We search 11 crystals that contain silicon for a band gap of 1.750 eV, within 0.200 eV, calculating one candidate at a time with MVS in VASP. Before these calculations, all structures had been relaxed with HSE06.

The known mean atomic mass of the candidates is as follows.

<table>
<tr><th>candidate</th><th>structure</th><th>mean atomic mass (u)</th></tr>
<tr><td>MgSiSbAs</td><td>I2_12_12_1</td><td>62.3</td></tr>
<tr><td>Ag2HgSiTe3S</td><td>Cm</td><td>107.4</td></tr>
<tr><td>MgSiAs2</td><td>I-42d</td><td>50.6</td></tr>
<tr><td>SiSn</td><td>P6_3mc</td><td>73.4</td></tr>
<tr><td>MgSiP2</td><td>I-42d</td><td>28.6</td></tr>
<tr><td>Ag2HgSiTe3Se</td><td>Cm</td><td>113.3</td></tr>
<tr><td>Ag2HgSiTe3O</td><td>Cm</td><td>105.4</td></tr>
<tr><td>SiO2</td><td>P3_221</td><td>20.0</td></tr>
<tr><td>SiGe</td><td>P6_3mc</td><td>50.4</td></tr>
<tr><td>SiO2</td><td>rutile</td><td>20.0</td></tr>
<tr><td>MgSiSbAs</td><td>P-4</td><td>62.3</td></tr>
</table>

For crystals that contain silicon, earlier results indicate that the band gap is mostly smaller where the mean atomic mass is higher. The choice of candidates follows this. The first candidate is Ag2HgSiTe3S, with a band gap of 1.355 eV. This is too low, so a crystal with a lower mean atomic mass is next: Ag2HgSiTe3O, with a mean atomic mass of 105.4 u. It gives 1.321 eV. Contrary to the rule of thumb, Ag2HgSiTe3O lies further from the target. The mean atomic mass alone does not decide the result, and the search goes on. Being below the target, this calls for a lower mean atomic mass. MgSiSbAs (I2_12_12_1), at 62.3 u, gives 1.376 eV. This lies below the target. With its lower mean atomic mass of 50.6 u, MgSiAs2 is calculated next and gives 1.834 eV. The crystal matches the target value 1.750 eV within the tolerance, which ends the search.